To determine the strain along [110] under uniaxial stress at which BP (zinc blende) attains a band gap of 1.043 eV, within 0.020 eV, a series of PBE calculations was carried out in Quantum ESPRESSO 7.5. Calculations are available only at -3, -2, -1 and 0 %, so the search is confined to these settings.

The search begins at 0 %, where the value is 1.256 eV. With the first run placed at one end of the range of settings and its result too high, the remaining candidates all lay on one side, and the following run, at −1 %, gave 1.147 eV.

Drawing a straight line through the last two points suggests a setting of about −2.0 %. The calculation at −2 %, the nearest possible value, gives 1.030 eV. That result falls within the tolerance, which brought the search to an end.